**Biaxial strain in the (001) plane and the strain normal to the plane of Si2GeO6 (C2): locating a target value**

Exercise: at which biaxial strain in the (001) plane does the strain normal to the plane of Si2GeO6 (C2) reach 0.372 %, within 0.030 %? We answer this with calculations using rigid-ion Morse in LAMMPS 22 Jul 2025. Calculations are available only at -2, -1, +1 and +2 %.

We start at +1 %. The result is -0.132 %. The value so far is too low. We know that a crystal that is stretched in a plane usually gets thinner across it. So the next setting is -1 %, on the side this points to. It gives 0.165 %. A linear estimate from the last two runs gives about -2.4 %. The nearest available setting is -2 %. There we get 0.353 %. That is within the tolerance, and no further run is needed.